**Finding the biaxial strain in its plane at which GeSb2Te2Se2 (single layer) reaches a chosen minimum direct gap**

Using SIESTA and PBE, we look for the biaxial strain in its plane at which the calculated minimum direct gap of GeSb2Te2Se2 (single layer) equals 0.580 eV, allowing a deviation of 0.010 eV. Before these calculations, all structures were relaxed with a different method, PBEsol. The set of possible settings is fixed: runs can be made at -1.5, -0.75, 0, +0.75 and +1.5 %, but not at any other value.

At 0 %, where we start, the calculation gives 0.635 eV.
That is above the target, but one point is not enough to know in which direction to move. A second run at -0.75 % gives 0.698 eV.
The linear estimate based on the last two runs is about +0.65 %. Since +0.75 % is the nearest setting we have, we run there and find 0.580 eV.
That is close enough to the target of 0.580 eV, and the search stops after three runs.